This search aimed to find, among 13 crystals that contain lithium, one whose band gap came within 0.1 eV of 1.4 eV. Each candidate was calculated in turn with PBEsol using the unnamed plane-wave code. The table below lists the formation energy of the candidates, as obtained in earlier calculations.

<table>
<tr><th>candidate</th><th>formation energy (eV/atom)</th></tr>
<tr><td>Li3Co4Ni2Ge3 (Imm2)</td><td>-0.31</td></tr>
<tr><td>Li2TaNbO6 (R3)</td><td>-2.70</td></tr>
<tr><td>LiPbAs (P4_2/mmc)</td><td>-0.17</td></tr>
<tr><td>NaLi3Cu4O4 (Imm2)</td><td>-1.10</td></tr>
<tr><td>LiIn2AgSe4 (I-4)</td><td>-0.61</td></tr>
<tr><td>LiTa2AgO6 (R3)</td><td>-2.37</td></tr>
<tr><td>LiTaCu2S4 (P-42m)</td><td>-0.81</td></tr>
<tr><td>Li7Mg (P-6m2)</td><td>-0.02</td></tr>
<tr><td>NaLi3Nb4O12 (C2)</td><td>-2.58</td></tr>
<tr><td>LiInTe2 (Fd-3m)</td><td>-0.51</td></tr>
<tr><td>Li3TaSe3S (R3m)</td><td>-1.02</td></tr>
<tr><td>Li2YInO4 (I-4m2)</td><td>-2.36</td></tr>
<tr><td>Li4AuPd3Pb4 (C222)</td><td>-0.33</td></tr>
</table>

Earlier results for crystals that contain lithium showed that those with a higher formation energy mostly had a smaller band gap, and this guided the choice of candidates.

Starting with Li2YInO4, the band gap was found to be 2.6 eV. The value exceeded the target, and NaLi3Cu4O4, whose formation energy of -1.10 eV/atom was higher, was calculated next. It gave 1.4 eV. The search therefore ended with this crystal, which came within the tolerance of the target.